The question is which thickness of a film with (101) faces gives BaSrH4 (P4/mmm) an ionisation energy of 3.59 eV, to within 0.02 eV. I answered it with PBEsol calculations in SIESTA. Runs are only available at 3.5, 7.1, 10.6 and 14.1 Å.

A first run at 7.1 Å gives 3.80 eV.

Too high. With one point the direction is unclear, so a second run at 10.6 Å gives 3.64 eV.

Correct direction, too small a step. Next run at 14.1 Å: 3.60 eV.

That is close enough, so the search stops after three runs.